Goal: find a crystal among 14 crystals of two elements with an elastic constant C12 of 42.8 GPa ± 4.0 GPa. Each candidate gets its own RPBE run in GPAW 26.7.0. We already have the volume per atom for all candidates from earlier calculations:

| candidate | volume per atom (Å³) |
|---|---|
| SiGe (P-6m2) | 22.6 |
| ScGa (CsCl type) | 19.5 |
| Ge3As4 (P-43m) | 24.9 |
| Si3As4 (P-43m) | 22.8 |
| AlP (rock salt) | 16.6 |
| LaBi (rock salt) | 38.0 |
| HfPt (CsCl type) | 18.9 |
| LaP (rock salt) | 28.4 |
| GeO2 (rutile) | 10.0 |
| SiGe (zinc blende) | 22.6 |
| ScPt (CsCl type) | 18.4 |
| GaP (Pa-3) | 20.0 |
| InN (rock salt) | 13.3 |
| ScN (rock salt) | 11.7 |

For crystals of two elements, previous results show the elastic constant C12 is mostly lower where the volume per atom is larger. We use this to pick the next candidate. First candidate: HfPt. Its elastic constant C12 comes out at 156.3 GPa. That's too high, so next is a crystal with a larger volume per atom: LaBi, at 38.0 Å³. It gives 13.6 GPa. That's too low, so next is a crystal with a smaller volume per atom: LaP, at 28.4 Å³. It gives 27.7 GPa. Too low. Going to a smaller volume per atom, I picked Ge3As4 (24.9 Å³), which gives 28.3 GPa. The result is below the target, so the next candidate should have a smaller volume per atom. SiGe (zinc blende) has 22.6 Å³ and comes out at 42.4 GPa. So this crystal is the one, and no further candidates need checking.